Among 15 crystals that contain copper, a crystal with a band gap of 3.885 eV within 0.200 eV is sought. The band gap is calculated for one candidate at a time, with HSE06 in VASP 6.6.1. The geometries used here were obtained from an earlier relaxation with PBEsol. Known values of mean atomic mass for all candidates are given in the following table.

| candidate | structure | mean atomic mass (u) |
|---|---|---|
| CdCuAgGeTe4 | C2 | 108 |
| ZnCdCu4Sn2S8 | P-42m | 58 |
| Cu3Bi | Fm-3m | 100 |
| Ba2CuClO2 | R-3m | 68 |
| CoCu2SnS4 | Fmm2 | 54 |
| GaCuW2O8 | P2 | 52 |
| AlCuO2 | Pna2_1 | 31 |
| CuAuO | Cmme | 92 |
| TaNbCu6Se8 | P-42m | 80 |
| CuAg3Hg2Sn2Te8 | C2 | 128 |
| NiCu2 | fluorite | 62 |
| Cu6BiSbTe8 | Amm2 | 108 |
| CsCuO2 | Cmcm | 57 |
| NaLi2CuO2 | I4mm | 22 |
| NaCuS | P4/nmm | 40 |

For crystals that contain copper, earlier results indicate that the band gap is mostly smaller where the mean atomic mass is higher. Candidates are chosen accordingly.

A value of 0.572 eV is calculated for the first candidate, CdCuAgGeTe4.

A lower mean atomic mass is sought because the last value is too low. The candidate AlCuO2 (31 u) is taken and gives 2.147 eV.

With the result too low, NaLi2CuO2 is calculated next, as its mean atomic mass of 22 u is lower. The value obtained is 4.040 eV.

This result is close enough to 3.885 eV, and the crystal is taken as the one sought. In total, three runs were made.